## Mg3BN3 (P4/mmm): solving for the biaxial strain in the (001) plane that yields a given extinction coefficient at 193 nm

The question here is at which biaxial strain in the (001) plane the extinction coefficient at 193 nm of Mg3BN3 (P4/mmm) reaches 0.42, within 0.01. We answer it with TASK calculations in VASP. We started from structures that had been relaxed with HSE06. Calculations are possible at -2, -1, 0, +1 and +2 %, and at no other settings.

The first run, at -2 %, gives 0.33. With the first run at the end of the range already too low, every remaining candidate lies on one side. The workflow picks -1 % and obtains 0.36. The last two results, joined by a straight line, point to about +1.0 %. Running at the nearest available setting, +1 %, gives 0.42. The result falls within the tolerance, which completes the search.